# Band gap among crystals of two elements

The search looks among 9 crystals of two elements for one with a band gap of 1.745 eV ± 0.070 eV. Candidates are calculated one by one with rSCAN in GPAW. The geometries come from a prior relaxation with r2SCAN+D3(BJ). The mean atomic mass of each candidate is already known and listed below.

| candidate | mean atomic mass (u) |
|---|---|
| GaS (P6_3/mmc) | 50.9 |
| InSe (P6_3/mmc) | 96.9 |
| HgI (wurtzite) | 163.7 |
| SiS2 (P4_2/nmc) | 30.7 |
| AsI3 (P6_3) | 113.9 |
| SnS2 (CdI2 type) | 60.9 |
| GaTe (R3m) | 98.7 |
| CdSe (P6_3/mmc) | 95.7 |
| As2Te3 (C2/m) | 106.5 |

For crystals of two elements, earlier results indicate that the band gap is mostly smaller where the mean atomic mass is higher. The choice of candidates follows this trend.

For InSe, the first candidate, the band gap comes out at 0.826 eV. To bring the value up, GaS is chosen for its lower mean atomic mass of 50.9 u. It yields 1.937 eV. Linear estimate from the last two results: a mean atomic mass of about 58.8 u. Nearest remaining candidate: SnS2 (60.9 u). Result: 1.743 eV. This is the crystal the search was looking for.